**In search of the right biaxial strain in the (001) plane: the volume per atom of Sc2Si2O7 (C2/m)**

Calculations with PBE, performed in VASP 6.6.1, are used to locate the biaxial strain in the (001) plane at which Sc2Si2O7 (C2/m) has a volume per atom of 11.95 Å³, within 0.02 Å³. Within this study, a crystal can be computed at -2, -1, 0, +1 and +2 % only.

Starting at -2 % gives a value of 11.58 Å³. It is well established that stretching a crystal usually gives it more volume. As the current result was too low, the setting 0 % was the sensible next choice, and it returned 11.82 Å³. A straight line through the previous two results meets the target at approximately +1.1 %. Running at the nearest available setting, +1 %, gives 11.94 Å³. With this result inside the tolerance, the search is complete after three runs.

The table below lists every run described above, in the order in which the runs were carried out.

```
strain (%)  volume per atom (Å³)
-2                         11.58
0                          11.82
1                          11.94
```